At which share of Ni replaced by Zn does the volume per atom of TiNi4SiO8 (F-43m) reach 10.29 Å³, within 0.02 Å³? Calculations with CHGNet 0.3.0 in the chgnet package are used to find out. Runs can be done only at 0, 25, 50, 75 and 100 %, and at no other settings.

Run one is at 100 % and comes out at 10.65 Å³. Run one used an extreme setting, and its value was too high. That leaves settings on one side only, and 75 % comes next, giving 10.53 Å³.

Drawing a straight line through the last two results puts the target near 25 %. We run the nearest available setting, 25 %, and get 10.30 Å³. Close enough to 10.29 Å³, so no further runs are needed.